**The volume per atom of Mn3Cd2O8 (C2/m) as a function of biaxial strain in the (010) plane**

For Mn3Cd2O8 (C2/m), we need the biaxial strain in the (010) plane at which its volume per atom comes to 10.91 Å³ within 0.04 Å³. We find it with LDA runs in GPAW 26.7.0. Runs can only be done at -3, -1.5, 0, +1.5 and +3 %.

First, at 0 %: 10.72 Å³. The value so far is too low. Since stretching a crystal usually gives it more volume, the next run uses +1.5 %, which gives 10.93 Å³. Since this falls within the tolerance, no further run is needed.